Which of these 12 crystals of space group I-4 has a minimum direct gap of 2.091 eV, to within 0.200 eV? To find out, we calculate the minimum direct gap for one candidate at a time, using LDA in VASP. Before we begin, it helps to look at the volume per atom of each candidate. The values come from earlier calculations and are shown below.

```
candidate   volume per atom (Å³)
AlInCu2Te4                 27.50
SiGe5N8                    10.79
BeTeO4                     14.05
AlGaAg2Te4                 29.05
BeSeO4                     12.39
ZnAg2SiSe4                 22.81
ZnAlInS4                   21.02
Ga2CdS4                    21.36
YNbGe2O8                   10.28
Hf2SiGeO8                   9.69
ZnAlGaSe4                  22.86
YNbSi2O8                    9.68
```

Let us use what is already known about crystals of space group I-4. For these crystals, earlier results show that a larger volume per atom mostly comes with a smaller minimum direct gap, and this helps us decide which candidate to try.

The first candidate is ZnAlGaSe4. Its minimum direct gap comes out as 1.876 eV. Since the value is too low, a crystal with a smaller volume per atom is chosen next. This is Ga2CdS4, with 21.36 Å³, and it gives 2.167 eV. That is within the tolerance, which means we have found the crystal we wanted.